We determine the biaxial strain in the plane normal to [001] for which the pressure of TiSi2 (Cmcm) comes to 7.7 GPa, within 0.7 GPa, by a sequence of calculations with r2SCAN in the unnamed plane-wave code. At settings other than -3.74, +0.38, +2.28 and +4.91 %, no runs could be done.

Starting at +2.28 %, one obtains -3.7 GPa. It is known that stretching a crystal lowers the pressure in it. With the current value too low, the search therefore moves to +0.38 %, where the result is -0.6 GPa. A straight line through the last two runs reaches the target at about -4.7 %. The nearest available setting is -3.74 %, which gives 7.7 GPa. The result therefore agrees with the target of 7.7 GPa within the tolerance, and no further run is needed.